Which of 9 crystals of space group Imma has a lattice thermal conductivity at 300 K of 14.22 W/(m K), within 0.30 W/(m K)? We calculate the lattice thermal conductivity at 300 K for one candidate at a time, with PBEsol in the unnamed code.

We already know the mean atomic mass for each candidate:

```
candidate  mean atomic mass (u)
Ca2SnO4                    37.6
MgGaInO4                   39.0
PtSnSe4                   104.9
Mg2SnO4                    33.0
Zn2SnO4                    44.8
GaInCdO4                   51.6
InGaZnO4                   44.8
PtSnS4                     73.7
Cd2SnO4                    58.2
```

Earlier data on crystals of space group Imma show a trend. Those with a higher mean atomic mass mostly have a lower lattice thermal conductivity at 300 K. We let this trend guide the search.

The search begins with Mg2SnO4, at a lattice thermal conductivity at 300 K of 21.60 W/(m K).

We need a lower value, so we move to a higher mean atomic mass. PtSnS4 has 73.7 u and gives 14.41 W/(m K).

This is the crystal we are looking for, so the search ends.